This part of the data set looks for a crystal among 12 crystals that contain titanium whose shear modulus is 146.4 GPa, to within 5.0 GPa. Candidates are calculated one after the other with PET-MAD-S 1.6 in UPET 0.3.1. Earlier calculations give the formation energy of each candidate, and these values are listed in the following table.

\begin{tabular}{lr}
\hline
candidate & formation energy (eV/atom) \\
\hline
TiSi2C3 (P6\_3mc) & -0.260 \\
TiAl3 (Cu3Au type) & -0.410 \\
ScTi2N3 (Immm) & -2.069 \\
TiVSi3Ge (C2) & -0.402 \\
Hf3Ti5Si8 (Pm) & -0.807 \\
TiGaAgRu (I-4m2) & -0.243 \\
Hf3Ti4N7 (R-3m) & -1.934 \\
Hf2TiNbC4 (C2/m) & -1.014 \\
HfTiAl4 (F-43m) & -0.439 \\
HfTi2C3 (I4/mmm) & -1.037 \\
TiCu4Pt (F-43m) & -0.310 \\
TiTa2Nb2Ru5 (P4/mmm) & -0.421 \\
\hline
\end{tabular}

The choice of candidates followed a trend seen in earlier results for crystals that contain titanium, where a higher formation energy mostly comes with a lower shear modulus.

1. The search starts with ScTi2N3, whose shear modulus comes out at 163.2 GPa.
2. Since the value lies above the target, the search moves to a higher formation energy and takes Hf3Ti4N7 (-1.934 eV/atom), which yields 144.6 GPa.

That result matches the target of 146.4 GPa, so this crystal is the one that was sought.